Volume per atom of LaYAl2O6 (I-42m) as a function of strain along [001] under uniaxial stress

I wanted to know at which strain along [001] under uniaxial stress the volume per atom of LaYAl2O6 (I-42m) reaches 10.253 Å³, within 0.008 Å³. I answered this with calculations using PBEsol in the unnamed plane-wave code. I can only run the calculation at the following settings: -4.5, -3, -1.5 and 0 %.

I started at 0 %, which gives 10.419 Å³. The current value is too high. From physics, stretching a crystal usually gives it more volume. The next setting is therefore -3 %, and there the value is 10.306 Å³.

The linear estimate from the last two runs is about -4.4 %. I used -4.5 %, the nearest setting available, and it gives 10.252 Å³. With this result the search is finished, after three runs in total.